# Searching crystals of space group P-43m that contain carbon for a wanted bulk modulus

Out of 8 crystals of space group P-43m that contain carbon, which one has a bulk modulus of 168.4 GPa (within 8.0 GPa)? To find out, we calculated the bulk modulus for the candidates one after the other, using LDA in CP2K.

Here are the volumes per atom of all the candidates, as found in earlier calculations.

```
candidate,volume per atom (Å³)
Sn5C3,19.07
SnC7,7.71
SiC7,6.66
Si5C3,12.15
Ge7C,18.85
Ge5C3,13.71
Si3SnC4,11.22
Si3C5,8.89
```

Among crystals of space group P-43m that contain carbon, earlier results show that a lower bulk modulus is mostly found where the volume per atom is larger. This guided our choice.

We started with Ge5C3, which gives 146.4 GPa.

This is lower than we want, so we went to Si5C3, whose volume per atom of 12.15 Å³ is smaller. We get 172.1 GPa.

This crystal fits the target of 168.4 GPa, and the search ends after two runs.